Finding the biaxial strain in the (001) plane at which GaIn3N4 (C2/m) reaches a target in-plane stress

To locate the biaxial strain in the (001) plane at which GaIn3N4 (C2/m) attains an in-plane stress of 5.152 GPa within 0.600 GPa, we performed PET-MAD-S 1.6 calculations in UPET at several settings. The setup permits computations at -1.6, -0.8, +0.8 and +1.6 %, and no further settings are included in the series.

At +0.8 %, the starting point of the search, the result is 2.717 GPa.

As the current result is too low and more stretching needs more tensile stress, the search continues on the side this indicates, with +1.6 %. That run gives 5.198 GPa.

The result therefore agrees with the target of 5.152 GPa within the tolerance, and no further runs are needed.